## A search of crystals of space group P2_1/m that contain sulfur for a given density

The task is to find a crystal with a density of 2.371 g/cm³, within 0.200 g/cm³, among 12 crystals of space group P2_1/m that contain sulfur. The density of each candidate is computed separately with MACE-MPA-0 in MACE.

For all candidates, the mean atomic mass is available beforehand:

```
candidate,mean atomic mass (u)
KLaSiS4,48
Al6S7,30
Mo2SbS2,76
Re2SbS2,112
Pb2SeS,131
HfMoS3,74
MnMoS3,49
Ba2GeSe2S2,81
TiMoS3,48
Na5InS4,36
ZrHfS4,66
HfTiS4,59
```

Earlier results for crystals of space group P2_1/m that contain sulfur show that those with a higher mean atomic mass mostly have a higher density. This guides the choice of the next candidate. We begin with Mo2SbS2 and obtain 6.517 g/cm³. This result is too high. A crystal with a lower mean atomic mass is tried next. That is Na5InS4, with a mean atomic mass of 36 u. It gives 2.458 g/cm³. The result meets the target of 2.371 g/cm³, so this is the crystal that was looked for.